## Finding the right share of Rb replaced by Li for a target longitudinal speed of sound of RbI (rock salt)

We want to find the share of Rb replaced by Li at which RbI (rock salt) has a longitudinal speed of sound of 3.14 km/s, to within 0.05 km/s. The calculations use PBEsol in VASP 6.6.1. Calculations can be done at 0, 25, 50, 75 and 100 % and at no other settings.

At 75 %, the first result is 2.76 km/s.

This lies below the target. To see which way the value moves, we run at 100 % as well and get 3.14 km/s. This lands close enough to 3.14 km/s, and we stop.